Films with (100) faces screened by ionisation energy

Among 9 films with (100) faces, a crystal with an ionisation energy of 6.556 eV, within 0.100 eV, was sought. Candidates were calculated one after another with r2SCAN+D3(BJ) in VASP 6.6.1. The geometries used here came from an earlier relaxation with r2SCAN.

The following table gives the band gap of the candidates, as found in earlier calculations.

```
candidate        crystal structure    film  band gap (eV)
SiO2(100)                   C222_1   4.3 Å           6.41
NaAlSi(100)                 P4/nmm  12.3 Å           0.17
AlInP2(100)                  P-4m2  18.0 Å           1.38
CdHgS2(100)                 Pca2_1   7.2 Å           1.67
Al2InSb3(100)                 Imm2   8.9 Å           1.07
Al2GaSb2As(100)               Imm2   4.3 Å           1.81
Cd3Se2S(100)                 I-4m2   8.6 Å           1.83
Zn3TeSeS(100)                 Imm2   8.1 Å           2.01
NaZnSb(100)                 P4/nmm  11.0 Å           0.21
```

Earlier results for films with (100) faces had shown that those with a larger band gap mostly had a higher ionisation energy. This guided the choice of candidates.

Calculation began with Al2GaSb2As(100), whose ionisation energy came out at 5.446 eV. The result fell short of the target, and Zn3TeSeS(100), whose band gap was 2.01 eV, was chosen for its larger band gap. It gave 5.540 eV. Since the value was below the target, the search moved to a larger band gap with SiO2(100), at 6.41 eV, which gave 8.767 eV. After three runs, the search was closed with no crystal found. The guiding rule and the earlier results placed the band gap of the wanted crystal between 2.01 eV and 6.41 eV. No candidate left to try lay in this interval. The nearest value obtained was 5.540 eV, for Zn3TeSeS(100).